## Identifying, among crystals of three elements, a crystal with a specified formation energy

The aim here is to identify, among 15 crystals of three elements, a crystal whose formation energy equals -2.283 eV/atom within 0.100 eV/atom. Candidates are calculated one after another with PBE+U in VASP. The following table lists the candidates together with their known mean atomic mass.

```
candidate,structure,mean atomic mass (u)
Na6Co2O5,P4_2/mnm,25.83
K3Cr2F9,P6_3/mmc,28.02
Eu4Ga12Pd,Im-3m,91.23
NaNi2F6,P4_2nm,28.26
Gd4Co7Ge6,Im-3m,86.90
Cr2Ni3O8,Cmce,31.39
NiRhF5,Cmcm,36.66
K4V5O12,P-3m1,28.72
CsCr4O8,I4/m,36.07
TiMnO3,R-3,30.16
Mn2S3O9,P6_3/m,25.00
Cs3CoF6,I4/mmm,57.17
Gd3MoC7,Cmcm,59.25
NiHg3O4,P6_3mc,90.56
GdRu4B4,P4_2/n,67.20
```

In earlier results for crystals of three elements, the mean atomic mass and the formation energy mostly rise together, those with a higher mean atomic mass having a higher formation energy. This serves as a guide to the choice.

The search begins with Gd4Co7Ge6, whose formation energy is calculated to be -0.487 eV/atom.

The result lies above the target. A candidate with a lower mean atomic mass is therefore selected, namely NiRhF5, at 36.66 u, and its calculation yields -1.941 eV/atom.

Being too high, this value points to a crystal with a lower mean atomic mass. K4V5O12, with 28.72 u, is calculated next and gives -2.319 eV/atom.

The result matches the target of -2.283 eV/atom, so this crystal is the one sought.